Among 14 crystals of space group R3m that contain oxygen, one is wanted with a volume per atom of 14.8 Å³, give or take 0.2 Å³. The volume per atom comes from MACE-MPA-0+D3(BJ) calculations in MACE, run for one candidate at a time.

Each candidate's mean atomic mass is already available, as listed here.

```
candidate,mean atomic mass (u)
AlInCdO4,45.5
BaSrZr2O6,50.3
BaSrHf2O6,67.8
MgGa2O4,32.5
KNbO3,36.0
MgZnO2,30.4
Na2TaNbO6,41.6
Mg3ZnO4,25.3
ScZnAlO4,28.8
GaInO2,54.1
BaSrTi2O6,41.7
ScBiO3,60.4
LiCNO,12.2
Bi4Te3O3,126.7
```

Among crystals of space group R3m that contain oxygen, a higher mean atomic mass has mostly gone with a larger volume per atom in earlier results. That is a useful guide for picking the next candidate.

Starting with Na2TaNbO6, the calculation gives 12.6 Å³.

To bring the value up, a crystal with a higher mean atomic mass is needed. ScBiO3, with a mean atomic mass of 60.4 u, gives 14.8 Å³.

This is the crystal that was being looked for, so the search ends here.